**Finding the biaxial strain in the (010) plane that gives AlInO3 (Imma) a wanted volume per atom**

Question: what biaxial strain in the (010) plane gives AlInO3 (Imma) a volume per atom of 10.33 Å³, within 0.02 Å³? Runs at several settings with CHGNet 0.3.0+D3(BJ) in the chgnet package answer it. The calculations are limited to -2, -1, 0, +1 and +2 %, and no other settings are possible.

A first calculation at 0 % gives 10.12 Å³. The value so far is too low. Since stretching a crystal usually gives it more volume, the next setting should lie on the side that corrects this, so the next run uses +2 %. It gives 10.34 Å³. Since this lies within the tolerance, the setting is accepted and the search ends. An interpolation of the runs gives about +1.91 % for exactly 10.33 Å³.